### Finding the share of Li replaced by Zn that gives Li (hcp) a chosen density of states near the Fermi level

The task is to find the share of Li replaced by Zn at which the density of states near the Fermi level of Li (hcp) reaches 0.317 states/eV per atom, within 0.010 states/eV per atom. Calculations with PBEsol in VASP 6.6.1 answer it. Settings are fixed in advance. They are 0, 12.5, 50 and 100 %, and runs are possible at these only.

At 12.5 %, the first calculation gives 0.423 states/eV per atom.

That is too high. The direction is not yet known. A second run goes at 100 %. It gives 0.229 states/eV per atom.

A straight line through the last two runs reaches the target at about 60 %. The nearest available setting is 50 %. It gives 0.322 states/eV per atom.

This lies within the tolerance. The search took three runs.